Quantum ESPRESSO 7.5 calculations with rev-vdW-DF2 guide the search. The target is a band gap of 0.44 eV for SnSe (Cmcm), within 0.02 eV. We vary the biaxial strain in the (010) plane. The runs exist for -2, 0, +1 and +2 %, and for no other settings.

The first run, at 0 %, gives 0.28 eV. This is below the target. We do not yet know the direction, so a second run at +1 % follows. It yields 0.40 eV. The last step goes the right way but not far enough. We move on to +2 %. It gives 0.45 eV. This is close enough. We end the search here.